At which strain along [11-20] under uniaxial stress does the volume per atom of Sb2Te2Se (R3m) reach 29.716 Å³, within 0.010 Å³? This is answered with PBE+D3(BJ) calculations in VASP 6.6.1. Runs are available only at -1, 0, +1 and +2 %.

Starting at 0 %, the calculation gives 29.544 Å³. The value is too low. Since stretching a crystal usually gives it more volume, the next setting is +2 %, which gives 29.723 Å³. This meets the target of 29.716 Å³ within tolerance, so no further runs are needed. The interpolated setting for exactly 29.716 Å³ is about +1.92 %.